# Adjusting the biaxial strain in the (001) plane to obtain a chosen volume per atom for NbMoO5 (Amm2)

The aim is to find the biaxial strain in the (001) plane at which the volume per atom of NbMoO5 (Amm2) reaches 13.75 Å³, within 0.04 Å³. Calculations with PET-OMat-S in UPET are used to answer this. Runs can be performed at -2.4, -1.2, 0, +1.2 and +2.4 %, and at no settings in between.

Starting from 0 %, the first result is 14.09 Å³. At this point the result is too high. It is known that stretching a crystal usually gives it more volume. This points the search toward -2.4 %, where the value is 13.67 Å³. The runs at -2.4 % and 0 % lie on either side of the target, so -1.2 % is calculated next. This gives 13.88 Å³. Both neighbouring settings, -2.4 % and -1.2 %, miss the tolerance, although the target of 13.75 Å³ lies between their results. The search therefore reports -2.4 % as the closest, with 13.67 Å³. Interpolating linearly between the two results gives an estimate of about -1.9 %.